# Finding a crystal with a set density of states near the Fermi level among crystals that contain germanium

Here the question was which of 10 crystals that contain germanium reaches a density of states near the Fermi level of 0.099 states/eV per atom, to within 0.020 states/eV per atom. The candidates were done one after another with PBE in Elk. For the crystal structures, a relaxation with another method, r2SCAN, was done first. Before starting, we already had the mean atomic mass for all candidates, given in the following table.

```
candidate       structure  mean atomic mass (u)
SiGeSn2               R3m                 84.53
Ta2SiGe              Immm                115.65
NbWSi3Ge               Cm                 72.27
Si3Ge3PbC             R3m                 65.17
Be2Ge        antifluorite                 30.22
LaRhGe3              I4mm                 91.94
Nb3Ge               Pm-3n                 87.84
HfTi3Si2Ge2            Pm                 65.44
ZrTi3Si2Ge2            Pm                 54.53
TiNbGe2              Cmmm                 71.51
```

The choice is guided by earlier results for crystals that contain germanium: in those, a higher mean atomic mass mostly came with a higher density of states near the Fermi level. The search begins with Si3Ge3PbC. Its density of states near the Fermi level is 0.196 states/eV per atom. The result is above the target. I therefore moved to a crystal with a lower mean atomic mass, namely ZrTi3Si2Ge2 (54.53 u), which gives 0.321 states/eV per atom. Against expectation, the result for ZrTi3Si2Ge2 is further from the target. The mean atomic mass is evidently not the whole story, so the search continues. To lower the result, Be2Ge is tried, with a lower mean atomic mass of 30.22 u. It gives 0.091 states/eV per atom. With 0.091 states/eV per atom, Be2Ge is close enough to 0.099 states/eV per atom. That makes three runs altogether.